# Tuning of the distance to the site's neighbours of NbAl3 (I4/mmm) by share of Al replaced by In

The share of Al replaced by In at which the distance to the site's neighbours of NbAl3 (I4/mmm) reaches 2.8933 Å within 0.0005 Å is sought. It is determined by PET-OMat-S calculations with UPET 0.3.1. Results can be obtained at 0, 2.08, 3.7 and 6.67 % and at no intermediate or additional settings.

Starting at 2.08 %, the result is 2.8923 Å.
The value is too low. To find which way to go, a run at 3.7 % is made, giving 2.8950 Å.
The target of 2.8933 Å is bracketed by the adjacent settings 2.08 % and 3.7 %, neither of which is close enough. The best available result is therefore 2.8923 Å, from 2.08 %. A straight line between the two results reaches 2.8933 Å at approximately 2.7 %.